**Pressure required for a given lattice parameter a of SiC (zinc blende)**

Question: at which pressure does the lattice parameter a of SiC (zinc blende) reach 4.3058 Å, within 0.0030 Å? Calculations with PET-OMAD-S in UPET are used to answer it. Only the settings 0, 2, 4 and 8 GPa are accessible to the calculations.

The first run, at 0 GPa, gives 4.3578 Å.

2 GPa is chosen next because the value so far is too high and pressure usually shortens the lattice parameters. It gives 4.3444 Å.

A straight line through the two latest results gives about 7.8 GPa. The nearest setting that can be used is 8 GPa. It gives 4.3071 Å.

This is within the tolerance of the target, and the search stops after three runs.